Exercise: the pressure that gives Ba3Sn2Te7 (I4/mmm) a chosen density

Find the pressure at which Ba3Sn2Te7 (I4/mmm) has a density of 6.023 g/cm³, within 0.020 g/cm³. The runs use PBEsol in the unnamed code. Runs are possible only at 0, 0.5, 1 and 2 GPa.

Run 1, at 0 GPa, gives 5.896 g/cm³. The value is too low. We know that pressure raises the density, so 1 GPa is the setting to try, and it yields 6.068 g/cm³. The target lies between the results at 0 GPa and 1 GPa, so 0.5 GPa, between the two, comes next. It gives 5.984 g/cm³. No setting meets the tolerance. The target 6.023 g/cm³ lies between the results for the neighbours 0.5 GPa and 1 GPa, but neither is close enough. The nearer is 0.5 GPa, with 5.984 g/cm³, and a straight line between the two reaches 6.023 g/cm³ at about 0.73 GPa.

All runs described above appear in the table below, in the sequence in which they were carried out.

| pressure (GPa) | density (g/cm³) |
|---|---|
| 0 | 5.896 |
| 1 | 6.068 |
| 0.5 | 5.984 |